vdW-DF-cx calculations in Quantum ESPRESSO 7.5, one candidate at a time, are used to find which of 11 crystals of two elements reaches a mean nearest-neighbour distance of 2.9286 Å within 0.0200 Å. Known values of mean atomic mass for all candidates are given below.

| candidate | mean atomic mass (u) |
|---|---|
| Ag3Hg (Cu3Au type) | 131.1 |
| MoP (WC type) | 63.5 |
| SiGe (zinc blende) | 50.4 |
| CdO (rock salt) | 64.2 |
| CaO (rock salt) | 28.0 |
| TaAl (P4/mmm) | 104.0 |
| PdTe (NiAs type) | 117.0 |
| GeO (rock salt) | 44.3 |
| WS2 (P6_3/mmc) | 82.7 |
| VB2 (P6/mmm) | 24.2 |
| PdSb (NiAs type) | 114.1 |

The choice is guided by earlier results for crystals of two elements: those with a higher mean atomic mass mostly have a larger mean nearest-neighbour distance.

The first candidate, PdTe, gives 2.7900 Å.

This is too low, so a crystal with a higher mean atomic mass follows: Ag3Hg (131.1 u), giving 2.9213 Å.

This is the crystal sought, found after two runs.